It is asked which of 12 crystals of space group I4/mcm has a lattice parameter a of 5.789 Å, within 0.070 Å. The lattice parameter a is calculated with LAK in VASP for one candidate at a time. The table below lists the known mean atomic mass of each candidate.

| candidate | mean atomic mass (u) |
|---|---|
| SrBe2N2 | 26.7 |
| KHCl2 | 27.8 |
| Zr2Ga | 84.1 |
| KHBr2 | 50.0 |
| KHF2 | 19.5 |
| BaBe2N2 | 36.7 |
| Zr2Ni | 80.4 |
| MgPbSe2 | 97.4 |
| CaPbO3 | 59.1 |
| SrPbO3 | 68.6 |
| CaBe2N2 | 17.2 |
| BaPbO3 | 78.5 |

In earlier results for crystals of space group I4/mcm, the lattice parameter a mostly rises with the mean atomic mass, a higher mean atomic mass going with a larger lattice parameter a. This trend guides the selection.

For the first candidate, BaPbO3, the calculation gives 6.085 Å.

To lower the result, a crystal with a lower mean atomic mass is required, and CaPbO3, with 59.1 u, is selected. It gives 5.817 Å.

With this, the crystal that was sought has been found.